Finding the biaxial strain in the (001) plane at which BaTiAg2Se4 (I222) reaches a given in-plane stress

Consider BaTiAg2Se4 (I222). Calculations with PET-MAD-S 1.6 in UPET are used to find the biaxial strain in the (001) plane at which its in-plane stress equals -0.6 GPa, to within 0.1 GPa. Only the settings -2, -1, +1 and +2 % are open to calculation, so the search proceeds over this list alone.

Our first run is made at +1 %, and it gives 0.6 GPa. At this stage the value is too high. It is known that more stretching needs more tensile stress, and so the setting -2 % should bring the value closer to the target. The run gives -1.3 GPa. A straight line through the last two runs reaches the target at about -0.9 %. The nearest available setting is -1 %, and it gives -0.6 GPa. Since this is close enough to the target of -0.6 GPa, no further runs are needed.

All of the runs described above appear in the following table, kept in their original order.

| strain (%) | in-plane stress (GPa) |
|---|---|
| 1 | 0.6 |
| -2 | -1.3 |
| -1 | -0.6 |